Here the target is a maximum zone-centre phonon frequency without LO shift of 418 cm⁻¹ for Al3AsP2 (P3m1), within 1 cm⁻¹, and the quantity we vary is the biaxial strain in the (0001) plane. Calculations are done with PBE in Quantum ESPRESSO 7.5. Keep in mind that calculations are available only at 0, +0.8, +1.6 and +2.4 %, so the answer has to be one of these settings.

We start at +1.6 % and obtain 421 cm⁻¹. Too high. To learn which direction helps, we make a second run at +2.4 % and obtain 418 cm⁻¹. This is within the tolerance, so the search stops here.